### Finding the biaxial strain in the (010) plane that gives AlGaIn4Sb4As2 (Cm) a chosen mean nearest-neighbour distance

Calculations with PET-MAD-S 1.6 in UPET are used to find the biaxial strain in the (010) plane at which the mean nearest-neighbour distance of AlGaIn4Sb4As2 (Cm) comes to 2.605 Å, within 0.001 Å. For this question the available settings are -1, -0.5, 0, +0.5 and +1 %. No other values can be computed.

The first run, at 0 %, gives 2.616 Å. It is known that stretching a crystal usually moves its atoms apart. As the value obtained so far is too high, the search moves to -0.5 %, and the result there is 2.611 Å. A straight line through the last two runs reaches the target at about -1.10 %. The nearest available setting is -1 %, which gives 2.605 Å. This is close enough to the target to fall within the tolerance, and the search finishes with three runs.

The table below lists every run described above, in the order in which it was made.

```
strain (%)  mean nearest-neighbour distance (Å)
0                                         2.616
-0.5                                      2.611
-1                                        2.605
```